The pressure required for a prescribed mean nearest-neighbour distance in WMoO6 (P4/mmm)

I ask at which pressure the mean nearest-neighbour distance of WMoO6 (P4/mmm) reaches 1.8948 Å, within 0.0010 Å, and answer this with PBE calculations in CP2K. The settings available to me were 0, 2.5, 5 and 7.5 GPa, and I have no results in between.

My first run, at 0 GPa, gives 1.9054 Å. At this point my result was too high. It is known that pressure usually brings the atoms closer together, so the next setting I chose was 2.5 GPa, and it yielded 1.8986 Å.

A linear estimate from the last two points gives about 3.9 GPa. I therefore run at 5 GPa, the nearest available setting, and get 1.8921 Å. I end this search without a suitable setting. The target of 1.8948 Å falls between the results of the neighbouring settings 2.5 GPa and 5 GPa, and both lie outside the tolerance. The better of them is 5 GPa, giving 1.8921 Å. A straight-line estimate between them puts the target near 4.0 GPa.